Which of 9 films with (11-20) faces that contain carbon has an electron affinity of 4.067 eV, within 0.040 eV? The electron affinity is calculated with PBE in VASP 6.6.1, one candidate at a time. The atomic positions and cell shapes come from a prior relaxation at the PBEsol level.

Previous calculations have established the band gap of all the candidates, which are summarised in the table below.

| candidate | crystal structure | film | band gap (eV) |
|---|---|---|---|
| Sc2CS(11-20) | P3m1 | 5.6 Å | 1.0 |
| Si2GeC(11-20) | P3m1 | 6.9 Å | 0.2 |
| AlInTeC(11-20) | R3m | 3.9 Å | 1.4 |
| Si3Ge2C(11-20) | P3m1 | 3.6 Å | 0.5 |
| TiSiGeC(11-20) | P3m1 | 7.3 Å | 0.4 |
| TiSiC2(11-20) | R3m | 9.5 Å | 0.8 |
| Al2CS(11-20) | P3m1 | 3.4 Å | 1.9 |
| GeSn2C(11-20) | R3m | 3.9 Å | 0.5 |
| GePb2C(11-20) | R3m | 4.0 Å | 0.5 |

Earlier results for films with (11-20) faces that contain carbon show that those with a larger band gap mostly have a smaller electron affinity, and this guides the choice among the candidates.

The first calculation, for TiSiC2(11-20), yields 3.462 eV.

Since the value is too low, the next candidate should have a smaller band gap. TiSiGeC(11-20), with 0.4 eV, gives 4.054 eV.

That matches the target of 4.067 eV, so this crystal is the one being looked for.